Which of 10 crystals that contain carbon has a Grüneisen parameter of 1.610 within 0.030? To answer this, candidates were calculated one after another using PBEsol as implemented in VASP.

Earlier calculations provide the bulk modulus for every candidate. These values are collected in the following table.

<table>
<tr><th>candidate</th><th>bulk modulus (GPa)</th></tr>
<tr><td>ZrHfC2 (P4/mmm)</td><td>245</td></tr>
<tr><td>SnC (wurtzite)</td><td>135</td></tr>
<tr><td>ZrNb3C4 (Pm-3m)</td><td>299</td></tr>
<tr><td>Hf2TiC2N (P-3m1)</td><td>264</td></tr>
<tr><td>CaCN2 (R-3m)</td><td>75</td></tr>
<tr><td>ZrTi3C4 (Pm-3m)</td><td>252</td></tr>
<tr><td>Zr2HfCN2 (I4/mmm)</td><td>264</td></tr>
<tr><td>Hf2CN (P4/mmm)</td><td>275</td></tr>
<tr><td>TaMoC2 (P-3m1)</td><td>336</td></tr>
<tr><td>Cs2PtC2 (P-3m1)</td><td>38</td></tr>
</table>

The choice of the next candidate draws on earlier results for crystals that contain carbon, in which a higher bulk modulus was mostly accompanied by a larger Grüneisen parameter. The calculation for CaCN2, the first candidate, gives 0.975. Since the result is too low, a candidate with a higher bulk modulus was selected, namely ZrTi3C4 (252 GPa), which gives 1.645. A linear estimate from the two most recent results places the target near a bulk modulus of 243 GPa. The nearest remaining candidate is ZrHfC2, with 245 GPa, which yields 1.594. This crystal is therefore the one sought, and the search ends here.